The task is to find the pressure at which KNa2CuO2 (I4mm) has a lattice parameter c of 8.8105 Å, allowing a deviation of 0.0500 Å. To do so, we perform calculations with r2SCAN in VASP 6.6.1. Only the settings 0, 4, 8 and 12 GPa are available for the calculations.

A first calculation is made at 0 GPa. The result is 10.6437 Å. The value so far is too high. We know that pressure usually shortens the lattice parameters, so the next setting to try is 8 GPa. It gives 8.7883 Å. This lies within the tolerance, and we stop the search at this point. Interpolating between the calculated points, we expect exactly 8.8105 Å at about 7.90 GPa.